The aim of this search is to find which of 15 crystals that contain cadmium has an elastic constant C44 of 45.27 GPa, within 2.00 GPa. The elastic constant C44 is calculated for one candidate at a time with SevenNet-0 in SevenNet.

The formation energy of each candidate is known from earlier calculations and is listed below.

| candidate | formation energy (eV/atom) |
|---|---|
| MgCdO2 (P-4m2) | -1.82 |
| CsCdF3 (cubic perovskite) | -2.44 |
| Mg4ZnCdO6 (P-3m1) | -2.19 |
| CdF2 (fluorite) | -2.16 |
| CdAg (CsCl type) | -0.05 |
| LuCdSn (half-Heusler) | -0.28 |
| ZnCd4O5 (R-3m) | -1.08 |
| MgCdPt4 (P-6) | -0.41 |
| Zn2Ga2CdO6 (R3m) | -1.52 |
| Mn3CdTe4 (P-3m1) | -0.14 |
| MnCdTe2 (P3m1) | -0.30 |
| Al3GaCd4As4S4 (R3m) | -0.57 |
| Cd2GeSnO6 (R3) | -1.46 |
| CdHgTeS (R3m) | -0.34 |
| ZnCd2HgS4 (P3m1) | -0.53 |

For crystals that contain cadmium, a higher formation energy has mostly been accompanied by a lower elastic constant C44 in earlier results. This relation is used to direct the search.

1. The first candidate is Zn2Ga2CdO6, whose elastic constant C44 comes out as 30.85 GPa.
2. Since the value falls short of the target, the next candidate was chosen with a lower formation energy. This is Mg4ZnCdO6, at -2.19 eV/atom, and the result was 56.75 GPa.
3. A linear estimate from the last two results suggests a formation energy of roughly -1.89 eV/atom. The closest remaining candidate is MgCdO2, with -1.82 eV/atom, whose calculation yielded 45.16 GPa.

This identifies the crystal sought, and no further candidates need to be examined.